### Tuning the minimum optical phonon frequency of ZnCdO2 (P3m1) by pressure

The task is to find the pressure at which ZnCdO2 (P3m1) has a minimum optical phonon frequency of 14 cm⁻¹, to within 3 cm⁻¹. The calculations use PBE+U in VASP. Only the settings 0, 5, 10 and 20 GPa are available for runs.

Starting at 5 GPa gives 62 cm⁻¹.

The result exceeds the target. A second run at 10 GPa is needed to see the trend, and it yields 51 cm⁻¹.

The step helped but was too small. At 20 GPa the result is 14 cm⁻¹.

The deviation from the target of 14 cm⁻¹ is within the tolerance, so no further runs are needed.